At which biaxial strain in the (001) plane does the volume per atom of ZnCu2SnSe3S (Cm) attain 22.70 Å³, within a tolerance of 0.02 Å³? This question is addressed by PBE+D3 calculations in CP2K 2026.2. In the present work, only the settings 0, +1, +2 and +3 % were accessible to calculation.

We begin at 0 %, which gives 22.39 Å³.
The current value is too low. As stretching a crystal usually gives it more volume, the appropriate next setting is +2 %, for which the calculation returned 22.70 Å³.
The value thus meets the target of 22.70 Å³ within the stated tolerance, and the search ends here after two runs.